Task: among 12 crystals of space group P-43m, identify one whose mean nearest-neighbour distance is 2.66 Å to within 0.02 Å. The mean nearest-neighbour distance is obtained with LDA calculations in GPAW 26.7.0, one crystal at a time.

Each candidate's mean atomic mass is already available and is listed here.

```
candidate    mean atomic mass (u)
Mg4NiAg3Sb4                  80.5
Sc4NiPd3Sb4                  87.1
VCu3S4                       46.2
Cu3PSe4                      67.2
In4SbP3                      84.2
Ti4H3F5                      24.1
TaCu3Se4                     85.9
NbCu3S4                      51.5
Ga4SbAs3                     78.2
Cu3SbTe4                    102.8
YSc3Pt4Sb4                  124.3
TaCu3S4                      62.5
```

Earlier results for crystals of space group P-43m show that those with a higher mean atomic mass mostly have a larger mean nearest-neighbour distance. This guides the choice.

Starting with YSc3Pt4Sb4, the calculated mean nearest-neighbour distance is 2.71 Å. Since the value exceeds the target, we choose a lower mean atomic mass: Cu3SbTe4 (102.8 u), which gives 2.66 Å. That matches the target within the tolerance, and the search is complete after two runs.